Calculations with PET-OMat-S in UPET are used to find the pressure at which the density of CdSe (zinc blende) equals 5.309 g/cm³ within 0.020 g/cm³. The available settings are 0, 1, 2, 3 and 4 GPa. No other setting can be run.

The first run, at 4 GPa, gives 5.729 g/cm³. It is known that pressure raises the density. Because the current value is too high, the next run used 3 GPa and obtained 5.636 g/cm³.

The last two runs, joined by a straight line, point to about -0.5 GPa. At 0 GPa, the nearest available setting, the result is 5.314 g/cm³. Since the result is within the tolerance, the search ends.

Each run mentioned above appears in the table below, listed in the order it was made.

\begin{tabular}{lr}
\hline
pressure (GPa) & density (g/cm³) \\
\hline
4 & 5.729 \\
3 & 5.636 \\
0 & 5.314 \\
\hline
\end{tabular}